The pressure required for a chosen change in volume per atom in KTi2BiO6 (Fm-3m)

At which pressure does the change in volume per atom of KTi2BiO6 (Fm-3m) come to -4.202 %, to within 0.200 %? We answer this question with SevenNet-0 calculations in SevenNet. Runs may be carried out at 2, 4, 6 and 8 GPa, and at no other settings.

Starting at 6 GPa, we obtain -3.250 %. The value exceeds the target, but one run does not tell us which way to proceed. We therefore try 8 GPa, which gives -4.195 %. This lies within the tolerance of the target, and the search ends here after two runs.